## Choosing the biaxial strain in its plane at which SnSeS (single layer) attains a required band gap

We want the biaxial strain in its plane at which SnSeS (single layer) has a band gap of 0.993 eV, within 0.010 eV. To find it, runs are made with PBEsol in GPAW. Runs are possible at -1.2, 0, +1.2 and +2.4 % and at no other settings.

The search starts at -1.2 %. The result there is 0.829 eV. With the first run already at an end of the range and its value too low, there was just one direction left to go. Moving that way to 0 % gave 0.915 eV.

Drawing a straight line through the last two results, we expect the target at about +1.1 %. The nearest setting we can use is +1.2 %. It gives 0.995 eV. Since this is close enough to 0.993 eV, the search ends at this point.